Using SevenNet and SevenNet-0, the Debye temperature is calculated for candidates from a set of 11 crystals of space group Cm that contain germanium, one at a time, until a value within 10.00 K of 409.52 K is found.

Known values of mean atomic mass for all candidates:

```json
[
  {"candidate": "Si2Ge2Sn", "mean atomic mass (u)": 64.0},
  {"candidate": "Zn2Ga2CdGeO8", "mean atomic mass (u)": 41.7},
  {"candidate": "Si7Ge3", "mean atomic mass (u)": 41.4},
  {"candidate": "Sc2SiGeO7", "mean atomic mass (u)": 27.5},
  {"candidate": "La2SiGeO7", "mean atomic mass (u)": 44.6},
  {"candidate": "HfGeSn2O8", "mean atomic mass (u)": 51.4},
  {"candidate": "Ga2SiGeO7", "mean atomic mass (u)": 32.0},
  {"candidate": "Ge11C", "mean atomic mass (u)": 67.6},
  {"candidate": "W2MoSi5Ge", "mean atomic mass (u)": 75.2},
  {"candidate": "Si7Ge4C", "mean atomic mass (u)": 41.6},
  {"candidate": "Y2SiGeO7", "mean atomic mass (u)": 35.5}
]
```

Among crystals of space group Cm that contain germanium, a higher mean atomic mass has mostly gone with a lower Debye temperature in earlier results. The next candidate is chosen on this basis.

Candidate 1: Zn2Ga2CdGeO8. Calculated Debye temperature: 365.70 K. Below target. Selecting a lower mean atomic mass: Y2SiGeO7, mean atomic mass 35.5 u, result 474.63 K. The two most recent results, on a straight line, reach the target at a mean atomic mass of approximately 39.2 u. Calculated next: Si7Ge3 (41.4 u), with 409.05 K. The value lies within the tolerance around the target of 409.52 K, so this crystal is the one sought.